One candidate at a time, MACE-MPA-0 calculations in MACE 0.3.16 give the Young's modulus of 13 crystals of the Cu3Au type that contain copper, until one reaches 210.80 GPa within 6.00 GPa.

The table lists the volume per atom of every candidate, taken from earlier calculations.

```
candidate  volume per atom (Å³)
AlCu3                     12.47
Co3Cu                     11.18
NiCu3                     11.72
MnCu3                     12.70
Cu3Ag                     13.58
Al3Cu                     14.99
TaCu3                     13.95
CoCu3                     11.72
FeCu3                     12.22
Cu3Pt                     12.98
Cu3Pd                     12.92
Ni3Cu                     11.19
CuPt3                     14.70
```

For crystals of the Cu3Au type that contain copper, previous calculations show a trend: as the volume per atom rises, the Young's modulus mostly falls. A larger volume per atom therefore suggests a lower Young's modulus. The calculation for Co3Cu, the first candidate, gives 229.73 GPa. Too high. The next candidate should have a larger volume per atom, so we take NiCu3 (11.72 Å³). Its result is 143.90 GPa. Based on a straight line through the last two values, the target lies at a volume per atom of approximately 11.30 Å³. The closest candidate not yet calculated is Ni3Cu, at 11.19 Å³, and its result is 212.38 GPa. This crystal is therefore the one sought, and the search ends after three runs.